We run GPAW with PBE+D3(BJ) on WMoS4 (P-6m2) and change the strain along [11-20] under uniaxial stress until the minimum direct gap lands on 1.49 eV, within 0.01 eV. We can only run calculations at -2, -1, 0, +1 and +2 %, so those are the settings we have to work with.

Running first at -1 %, we get 1.58 eV.

We're above the target, but with a single run we can't tell which direction helps. So we run at +1 % and get 1.49 eV.

Close enough: the result sits within the tolerance, so the search ends here.